This part of the data set records a search for the biaxial strain in the (001) plane that brings the band gap of LiZrCuS3 (Cmcm) to 0.560 eV, to within 0.006 eV, using calculations with PBE in VASP. Because runs are possible only at 0, +0.75, +1.5 and +2.25 %, any setting outside this list lies beyond what the data set can address.

The initial run is made at 0 % and gives 0.514 eV.

The search began at one end of the settings, where the result turned out too low. Only one direction was left open after that, and the following run, at +1.5 %, gave 0.605 eV.

From a straight line through the previous two points, the target should lie at about +0.76 %. The run at +0.75 %, the closest setting available, returns 0.562 eV.

With this the search was complete, since the result is within the tolerance.